Among 9 films with (010) faces, one with an electron affinity of 2.802 eV, within 0.050 eV, is sought. Calculations with PBE in Quantum ESPRESSO are run one candidate at a time.

Earlier calculations report the band gap for all candidates. The values are collected in the following table.

\begin{tabular}{lrrr}
\hline
candidate & crystal structure & film & band gap (eV) \\
\hline
AlAgTeSe(010) & Cc & 4.4 Å & 2.6 \\
Ti2N2O(010) & Cmc2\_1 & 9.1 Å & 1.9 \\
TaNbO5(010) & Cm & 5.8 Å & 2.5 \\
AlGaTlP3(010) & Imm2 & 8.0 Å & 1.1 \\
In4SbAsP2(010) & Cm & 4.4 Å & 1.5 \\
GeSe2(010) & Fdd2 & 10.1 Å & 1.1 \\
La2LuYO6(010) & Cm & 5.7 Å & 2.6 \\
LaTaO4(010) & Cmc2\_1 & 22.5 Å & 3.4 \\
Sc2AlN3(010) & Immm & 8.9 Å & 0.7 \\
\hline
\end{tabular}

Among films with (010) faces, a larger band gap mostly goes with a smaller electron affinity. This follows from earlier results and guides the search.

The search begins with Sc2AlN3(010). Its electron affinity is 3.152 eV. This is too high, so the next candidate has a larger band gap: GeSe2(010), with 1.1 eV. It gives 4.771 eV. This goes against the rule of thumb. GeSe2(010) moved the result away from the target, so other factors besides the band gap matter. The search continues. Since the value is too high, we move to a larger band gap. The candidate is AlAgTeSe(010) (2.6 eV), which gives 3.290 eV. Joining the last two results by a straight line points to a band gap near 3.1 eV. LaTaO4(010) is nearest among those left, with 3.4 eV, and gives 2.758 eV. This crystal is the one we looked for. The search ends here.